Calculations with PBE+D3(BJ) in VASP are run on 14 crystals that contain chromium in turn. The aim is a formation energy of -0.6321 eV/atom. The tolerance is 0.0600 eV/atom.

The table below gives the known mean nearest-neighbour distance of each candidate. The values are taken from earlier calculations.

| candidate | structure | mean nearest-neighbour distance (Å) |
|---|---|---|
| MgCrPCl | R3m | 2.4894 |
| CrBr2 | rutile | 2.5707 |
| Cr2SiGeTe6 | R3 | 2.5544 |
| CrNiO4 | C2/m | 1.8978 |
| NbCrS4 | Cm | 2.3353 |
| CrMoS3O3 | Pm | 1.8564 |
| CrSiTe3 | R-3 | 2.5209 |
| CrBr2 | CdI2 type | 2.6359 |
| CrN | I4/mmm | 1.9183 |
| CrBr2 | C2/m | 2.5284 |
| CrMoO6 | Pm | 1.6709 |
| VCrS4 | P2/m | 2.3183 |
| VCrS4 | P-6m2 | 2.3051 |
| CrO3 | Ama2 | 1.6259 |

Earlier results for crystals that contain chromium show that those with a larger mean nearest-neighbour distance mostly have a higher formation energy. This guides the choice of candidates. The search starts with CrNiO4. The result is -1.1870 eV/atom. This result is too low. The next candidate therefore has a larger mean nearest-neighbour distance. It is VCrS4 (P2/m), with a mean nearest-neighbour distance of 2.3183 Å. Its result is -0.8266 eV/atom. A linear estimate from the last two results points to a mean nearest-neighbour distance of about 2.5452 Å. The closest remaining candidate is Cr2SiGeTe6, with 2.5544 Å. Its result is -0.1755 eV/atom. From the two latest results, a linear estimate puts the target at a mean nearest-neighbour distance of 2.3888 Å. The next candidate is NbCrS4, whose mean nearest-neighbour distance is 2.3353 Å. The calculation gives -0.9557 eV/atom. The last two results define a straight line in mean nearest-neighbour distance. This line meets the target near 2.4262 Å. MgCrPCl is nearest to that, at 2.4894 Å, and gives -0.6680 eV/atom. Its result matches the target of -0.6321 eV/atom within the tolerance. This crystal is the one sought.